The question now is at which biaxial strain in the (001) plane the net spin moment per atom of Sr3Fe2CuO6 (P4/mmm) reaches 0.55 μB, to within 0.01 μB. I answer it with PBEsol calculations in VASP. Keep in mind that the only settings I am able to compute are -1.6, -0.8, 0, +0.8 and +1.6 %.

Starting at -1.6 %, I find 0.46 μB. My first run used a setting at one end of the range, and the value came out too low. That leaves settings on one side only, so I try 0 % next, which gives 0.50 μB.

A linear estimate based on the last two runs points to about +2.00 %. At +1.6 %, the nearest available setting, the result is 0.55 μB. That meets the target 0.55 μB within the tolerance, and I stop.